# Which of the crystals of space group P-1 has the band gap we want

Let's search 15 crystals of space group P-1 for one whose band gap comes to 5.4 eV, within 0.2 eV, calculating one candidate at a time with r2SCAN in the unnamed code. Here is the mean nearest-neighbour distance for every candidate, taken from earlier calculations:

| candidate | mean nearest-neighbour distance (Å) |
|---|---|
| ZrSiGeSnO8 | 1.855 |
| Al2SiO5 | 1.717 |
| AlGa3As2P2 | 2.359 |
| RuP4 | 2.212 |
| PdPt3Si4 | 2.421 |
| Y2Sc4As3Te3 | 2.800 |
| ZrHfPb4 | 3.079 |
| TaW12Mo | 2.736 |
| Al2AgAu | 2.620 |
| Nb2Cu3O8 | 1.902 |
| Sr2SeSO6 | 1.818 |
| LiGaMo2O8 | 1.798 |
| ZrGe2SnO8 | 1.906 |
| CsKTl2O2 | 2.493 |
| Li2CuW2O8 | 1.864 |

Going by earlier results for crystals of space group P-1, those whose mean nearest-neighbour distance is larger mostly have a band gap that is smaller. That steers the next pick.

Our first calculation is for PdPt3Si4, which comes to 0.0 eV. The result lies below the target. The next candidate therefore has a smaller mean nearest-neighbour distance, namely Al2SiO5 at 1.717 Å, and gives 6.6 eV. From a straight line through the last two results, we'd want a mean nearest-neighbour distance around 1.845 Å. That points to ZrSiGeSnO8 (1.855 Å), with a result of 3.2 eV. A straight line through the last two results puts the target at a mean nearest-neighbour distance of about 1.766 Å. Of the candidates left, LiGaMo2O8 is nearest, at 1.798 Å, and gives 4.0 eV. Between 1.717 Å and 1.798 Å: that's the mean nearest-neighbour distance the wanted crystal should have, judging by the results and the rule we followed. Unfortunately, none of the untried candidates has a mean nearest-neighbour distance in that interval, so there's nothing left to pick. Of the four runs we made, the one that got nearest was for Al2SiO5, at 6.6 eV.